**CoSi2 (fluorite): maximum zone-centre phonon frequency without LO shift against biaxial strain in the (001) plane**

Runs with PBEsol in VASP are used to find the biaxial strain in the (001) plane at which CoSi2 (fluorite) reaches a maximum zone-centre phonon frequency without LO shift of 367 cm⁻¹. A deviation of up to 2 cm⁻¹ is accepted. Runs are possible only at -3, -2, -1 and 0 %.

At 0 %, the first run yields 344 cm⁻¹. The first run at an extreme setting gave a value that was too low. This leaves settings on one side only. We therefore try -2 %. The result is 367 cm⁻¹. This result meets the target. The search stops after two runs.